## Mn3Ir (P6_3/mmc): adjusting the biaxial strain in the (11-20) plane to set the volume per atom

The task is to find the biaxial strain in the (11-20) plane that gives Mn3Ir (P6_3/mmc) a volume per atom of 11.368 Å³ within 0.020 Å³. Each run is a PET-OMAD-S calculation in UPET. Calculations can only be done at -0.8, 0, +0.8 and +1.6 %.

A first calculation at 0 % returns 11.248 Å³.
So far the value is too low. The next setting follows from the fact that stretching a crystal usually gives it more volume, which points to +0.8 %. Its result is 11.357 Å³.
With this result inside the tolerance, the search is complete after two runs.